We want to find the pressure at which the density of AlFeO3 (R32) comes to 4.534 g/cm³, to within 0.009 g/cm³, using PET-OMat-S calculations in UPET 0.3.1. The calculations can be done at 0, 2, 4 and 6 GPa and at no other settings.

At 0 GPa, the starting point, the result is 4.507 g/cm³.

Our current value was too low. Physics helps here: pressure raises the density. That fixes the side of the next setting, 4 GPa, and the run there gave 4.591 g/cm³.

The last two runs define a straight line that crosses the target at about 1.3 GPa. At 2 GPa, the closest setting we can use, the result is 4.550 g/cm³.

The search ends without a match. The target, 4.534 g/cm³, falls between the results for the neighbouring settings 0 GPa and 2 GPa, and both lie outside the tolerance. We report 2 GPa, with 4.550 g/cm³, as the closest. A linear interpolation suggests the target would be reached at about 1.3 GPa.